At which strain along [010] under uniaxial stress does the minimum direct gap of Al5P4N (Imm2) reach 0.54 eV, within 0.01 eV? We answer this with PBE+D3 calculations in SIESTA. The calculations can be run at -1.6, -0.8, 0, +0.8 and +1.6 % and at no other settings.

A first run at 0 % yields 0.56 eV. The value is too high. With a single point the direction is unclear, so we try -1.6 %, which gives 0.60 eV. A straight line through the last two runs reaches the target at about +0.80 %. The nearest available setting is +0.8 %, which gives 0.54 eV. The result lies within the tolerance, and the search ends after three runs.